We want to know at which strain along [110] under uniaxial stress the uniaxial stress of Ni2Pt (I4/mmm) comes to -2.6 GPa, give or take 0.3 GPa. The calculations were done with PET-OMat-S in UPET 0.3.1. I should say that runs are possible at -1.6, -0.8, +0.8 and +1.6 % and at nothing in between.

At +0.8 %, the first calculation gave 1.5 GPa. The value so far is too high. Since more stretching needs more tensile stress, the next setting belongs on the side that corrects this, so I tried -1.6 %, which gives -2.7 GPa. This result is close enough to -2.6 GPa, so no further runs are needed. The search took two runs in total. Interpolating between the runs, exactly -2.6 GPa would be reached at about -1.543 %.